### Solution: a crystal among crystals that contain ruthenium with a set maximum atomic spin moment

The task is to find, among 8 crystals that contain ruthenium, one whose maximum atomic spin moment is 0.699 μB to within 0.040 μB. Each candidate is calculated separately with PBE in CP2K 2026.2. The density of states at the Fermi level of the candidates, from earlier calculations, is as follows.

```
candidate,DOS at the Fermi level (states/eV per atom)
Ba2TiRuO6 (Fm-3m),0.2
BaCaRuO4 (I4mm),0.5
SrCaRuO4 (I4mm),0.5
Ag2Ru (antifluorite),0.4
Sr2TiRuO6 (I4/m),0.2
TiRuPb2O6 (I4/m),0.3
RhRu (CsCl type),1.8
Ca2TiRuO6 (I4/m),0.3
```

Among crystals that contain ruthenium, a higher density of states at the Fermi level mostly goes with a smaller maximum atomic spin moment, according to earlier results. We use this to choose the next candidate.

We begin with Sr2TiRuO6. Its maximum atomic spin moment comes out as 1.411 μB.

Since the value is too high, we choose BaCaRuO4, whose density of states at the Fermi level is higher, at 0.5 states/eV per atom. Its result is 0.693 μB.

No further crystals need to be checked, since this one is within the tolerance of the target.